This work finds, by SevenNet-0+D3(BJ) calculations with SevenNet, the biaxial strain in the (001) plane for which the density of ZrHf3O8 (Amm2) equals 9.272 g/cm³ to within 0.020 g/cm³. Within this study, simulations are restricted to -0.75, 0, +0.75 and +1.5 %.

Initially, at +1.5 %, the value is 9.175 g/cm³.

Physical reasoning sets the next step: stretching a crystal usually lowers its density. As the value is too low, the search continues at +0.75 % and obtains 9.280 g/cm³. The result agrees with the target of 9.272 g/cm³ within the tolerance, and the search is complete.